At what biaxial strain in the (001) plane is the strain normal to the plane of Sr2MnO3 (C2/c) -0.85 %, to within 0.20 %? We find out with r2SCAN calculations in VASP. Runs are possible only at -2, -1, +1 and +2 %.

The first try uses -2 % and yields 1.86 %. Because a crystal that is stretched in a plane usually gets thinner across it, a value that is too high calls for a step toward +1 %. That run yields -0.81 %. This meets the target of -0.85 % within the tolerance, and the search stops.